Search among crystals that contain tin for a target minimum direct gap

Which of 11 crystals that contain tin has a minimum direct gap of 3.55 eV, within 0.10 eV? The minimum direct gap is calculated with r2SCAN in GPAW 26.7.0, one candidate at a time. Each candidate with its known mean atomic mass:

| candidate | mean atomic mass (u) |
|---|---|
| Sr2TiSnO6 (Pmm2) | 43.78 |
| InAgSn2O6 (I-42m) | 55.61 |
| HfZn2SnO6 (R3) | 52.40 |
| Ga2CdSnAs4 (I-42m) | 83.78 |
| HfSiSn2O8 (C2/m) | 47.67 |
| HfSnS3O (Cm) | 68.23 |
| TiSn3Se8 (R-3m) | 86.31 |
| Sr2ZrSnO6 (Fm-3m) | 48.12 |
| Hf3SnO8 (C2/m) | 65.18 |
| Ga4SnSe7 (Pc) | 79.20 |
| SnSiO4 (Imm2) | 35.13 |

The candidates are crystals that contain tin. Earlier results for crystals that contain tin indicate that a higher mean atomic mass mostly comes with a smaller minimum direct gap, and this guides which candidate is tried.

The first candidate is Sr2TiSnO6, with a minimum direct gap of 3.17 eV.

This is too low, so a crystal with a lower mean atomic mass is next: SnSiO4, with 35.13 u. It gives 3.58 eV.

This matches the target of 3.55 eV within the tolerance, so the crystal is the one looked for.